## Choice of share of Cl replaced by Br to reach a specified lattice parameter a for CuCl (wurtzite)

The aim is to find the share of Cl replaced by Br at which the lattice parameter a of CuCl (wurtzite) reaches 3.919 Å, to within 0.010 Å. This is answered with GFN1-xTB calculations in tblite. The set of permitted settings is limited to 0, 16.7, 50, 83.3 and 100 %, and any run must use one of these.

Run one is made at 100 % and gives 4.097 Å. Next is 50 %, which gives 3.984 Å. It was chosen because the first run, at an extreme of the range, gave a value above the target, so only one side of the range was left to search. The last two points, joined by a straight line, meet the target at around 21 %. Taking the nearest available setting, 16.7 %, the result is 3.916 Å. The target is reached to within tolerance, and the search ends.